The aim is to find the share of In replaced by Al at which InS (Pnnm) has a density of 4.2 g/cm³ (within 0.1 g/cm³), using PBEsol calculations carried out with VASP. Only the settings 0, 25, 50, 75 and 100 % were accessible in the calculations.

At 25 %, the initial value is 4.6 g/cm³.

A second run at 50 % is needed, since the first value lies above the target and says nothing about the direction. It returns 4.0 g/cm³. Between the adjacent settings 25 % and 50 % the results enclose 4.2 g/cm³ without either lying within the tolerance. A linear estimate between them gives about 42 %. The closest of the computed results is 4.0 g/cm³, obtained for 50 %.